Among 10 films that contain magnesium, we looked for one with an ionisation energy of 6.240 eV, allowing 0.060 eV, and evaluated the candidates one by one with PBEsol in GPAW. Earlier calculations give the band gap of each candidate, listed below.

```
candidate,crystal structure,film,band gap (eV)
Mg2AsCl(11-20),R3m,8.7 Å,0.885
MgHgSe2(11-20),R3m,4.3 Å,1.966
MgHg2Te2S(100),Imm2,4.5 Å,1.085
MgSe(10-10),wurtzite,14.6 Å,2.545
CaMg2Bi2(0001),P-3m1,7.6 Å,0.738
MgHfTiO5(100),C2/m,10.0 Å,2.642
Sr2MgWO6(100),I4/m,11.1 Å,1.868
MgPbSeC(11-20),R3m,3.9 Å,0.610
Mg2SnO4(010),Pbam,4.9 Å,2.969
MgS2(11-20),R-3m,5.9 Å,1.047
```

The choice is guided by earlier results for films that contain magnesium, in which a larger band gap mostly came with a higher ionisation energy. The first candidate is Mg2AsCl(11-20), whose ionisation energy comes out as 5.286 eV. Since the result is too low, we chose Sr2MgWO6(100), whose band gap is larger at 1.868 eV, and obtained 5.471 eV. The value is below the target, and the next candidate therefore has a larger band gap. For MgHfTiO5(100), with 2.642 eV, the result is 7.321 eV. A linear estimate from the last two results points to a band gap of about 2.190 eV. Among those left, MgHgSe2(11-20) (1.966 eV) is closest, with a result of 5.873 eV. The result is under the target, so the next choice was MgSe(10-10), with its larger band gap of 2.545 eV. It gives 6.244 eV. The target, 6.240 eV, is thus matched within the tolerance, and the search ends with this crystal after five runs.